Goal: find the biaxial strain in the (001) plane that brings the volume per atom of ZnSnP2 (I-42d) to 22.32 Å³ within 0.05 Å³, using r2SCAN calculations in VASP. Only the following settings can be run: -2, -1, 0, +1 and +2 %.

Starting point: 0 %, with a result of 22.56 Å³.

The value so far is too high. Since stretching a crystal usually gives it more volume, I moved to -1 %, which gave 22.32 Å³.

This value is acceptable, and I stopped the search.